To pin down the strain along [100] under uniaxial stress at which HfSiC2 (P-4m2) had a density of 7.55 g/cm³, within 0.01 g/cm³, a series of LDA runs was made in SIESTA 5.4.2. Only a fixed set of settings was available for the simulations: -3, -2, -1 and 0 %.

At 0 %, the starting point, the result was 7.51 g/cm³. With the current value too low, the search drew on a basic fact: stretching a crystal usually lowers its density. Following it, the next run was made at -2 % and gave 7.59 g/cm³. Fitting a straight line to the last two runs gave an estimate of about -1.0 %. The closest available setting was -1 %, and it yielded 7.55 g/cm³. That was close enough to 7.55 g/cm³, and the search ended after three runs.